Search over pressure for a prescribed band gap of H4CN2O (P-42_1m)

This search determines the pressure that brings the band gap of H4CN2O (P-42_1m) to 4.938 eV, within 0.009 eV. Calculations use rVV10 and are performed in VASP. Runs are available only at the following settings: 0, 2, 4 and 6 GPa.

The initial calculation at 0 GPa yields 4.748 eV.
The first run used a setting at one end of the available range and gave a value below the target. Only settings on one side remain. The next run uses 4 GPa and gives 4.918 eV.
The target has not yet been reached in the direction of the last step, so the setting is moved further, to 6 GPa. Result: 4.962 eV.
Between 4 GPa and 6 GPa, two neighbouring settings, the computed value passes through the target of 4.938 eV. Neither run lies within the tolerance, however. The nearest value, 4.918 eV, belongs to 4 GPa. A linear fit through both results reaches the target at about 4.9 GPa.